### Matching a chosen minimum direct gap among crystals that contain sulfur: a worked exercise

Our target is a minimum direct gap of 0.77 eV, with a tolerance of 0.10 eV. The candidates are 16 crystals that contain sulfur. We compute their minimum direct gaps one by one with AK13 in VASP 6.6.1. Before these calculations, all structures had been relaxed with r2SCAN.

The mean atomic mass of each candidate is already known. It is listed below.

\begin{tabular}{lrr}
\hline
candidate & structure & mean atomic mass (u) \\
\hline
CdCu2SiSeS3 & Cm & 55.3 \\
BeAg2SnS4 & I-4 & 59.0 \\
Sc4Cu4Se7S & Imm2 & 63.7 \\
CdCuAgSiS4 & I-4 & 55.0 \\
BeAu2SnS4 & I-4 & 81.2 \\
In4Cu4Se7S & Imm2 & 81.1 \\
Ga2S3 & Cc & 47.1 \\
ScAg2BiS4 & P2/m & 74.7 \\
ZnS & zinc blende & 48.7 \\
ZnS & P6\_3mc & 48.7 \\
NaCdAgSiS4 & I-4 & 49.9 \\
HgS & R3m & 116.3 \\
ScAg2SbS4 & P2/m & 63.8 \\
NbCu3S4 & I-42m & 51.5 \\
ZnS & R3m & 48.7 \\
Al4Cu4Se7S & Imm2 & 59.2 \\
\hline
\end{tabular}

For crystals that contain sulfur, earlier results link the mean atomic mass to the minimum direct gap. A higher mean atomic mass mostly comes with a smaller minimum direct gap. The search follows this trend. First we take NaCdAgSiS4. Its minimum direct gap is 3.22 eV. The result exceeds the target. The next candidate should have a higher mean atomic mass. We take BeAu2SnS4, whose mean atomic mass is 81.2 u, and obtain 0.78 eV. The tolerance is met. We have found the crystal after two runs.